Calculations with PBE+D3 in SIESTA were run for Ca3SbN (Pm-3m) to find the strain along [001] under uniaxial stress giving a band gap of 0.33 eV, within 0.01 eV. Calculations were possible only at 0, +1.2, +2.4 and +3.6 %, so the search was restricted to these settings.

The search began with a run at +3.6 % and a result of 0.26 eV.

The first result, obtained at the end of the available range, was too low. Only one direction was left to search, and +1.2 % was tried next. It gave 0.34 eV.

This was within the tolerance, and the search ended there.